The task is to find, among 8 crystals that contain silicon, a crystal with a band gap of 3.00 eV, within 0.10 eV. Each candidate is calculated in turn with PBE+D3 in CP2K 2026.2. The crystal structures were relaxed beforehand with PBEsol.

For every candidate, the mean atomic mass is already known and listed here.

```
candidate        mean atomic mass (u)
SiSn2Pb (Pmm2)                    118
Mg2SiGeN4 (Pc)                     26
ZnSiO3 (R32)                       28
MgSiN2 (Pna2_1)                    20
Si3Ge3N8 (R3)                      30
SiTeO4 (Cmmm)                      37
SiS2 (I-42d)                       31
Ba2Si3Ge (Imm2)                    72
```

Earlier results for crystals that contain silicon show that those with a higher mean atomic mass mostly have a smaller band gap. We use this to guide the choice.

1. The search begins with Si3Ge3N8, which gives 3.13 eV.
2. Since the result is above the target, we pick a crystal with a higher mean atomic mass, namely SiS2 (31 u). It gives 3.06 eV.

This crystal is the one we were looking for, and the search stops here.